Goal: among 10 crystals of space group P3m1, one with a minimum direct gap of 2.78 eV, within 0.09 eV. Candidates run one by one with r2SCAN in VASP. The volume per atom of each candidate is known from earlier calculations.

```
candidate,volume per atom (Å³)
Mg3Zn2CdTe6,32.3
Mg2Hg2SeS3,25.2
Ga2BP3,17.3
HgPbTeS,35.0
AlGaBP3,17.5
Zn2CdHg3Te6,33.2
La2LuYO6,14.6
GaSb3N4,19.0
KYMgH6,10.7
CdSnPbSe3,26.6
```

The choice is guided by earlier results for crystals of space group P3m1: where the volume per atom is larger, the minimum direct gap is mostly smaller.

The first candidate, HgPbTeS, gives 0.47 eV.

The result is too low, so AlGaBP3 follows, its volume per atom smaller at 17.5 Å³. Result 1.30 eV.

That is too low, so the next candidate has a smaller volume per atom: KYMgH6, with 10.7 Å³. It gives 2.78 eV.

This crystal lies within tolerance of the target, and the search is complete.